Question: at which thickness of a film with (110) faces does the surface energy of PbS (rock salt) reach 0.42 J/m², within 0.01 J/m²? Calculations with PBEsol in Quantum ESPRESSO 7.5 answer it. Runs are possible only at the following settings: 4.2, 8.3, 12.5 and 16.7 Å.

At 16.7 Å the first run gives 0.44 J/m².

With the first run at the edge of the range already too high, the remaining candidates all lie on one side. The next is 12.5 Å, with 0.42 J/m². This matches the target of 0.42 J/m² within the tolerance, so the search ends after two runs.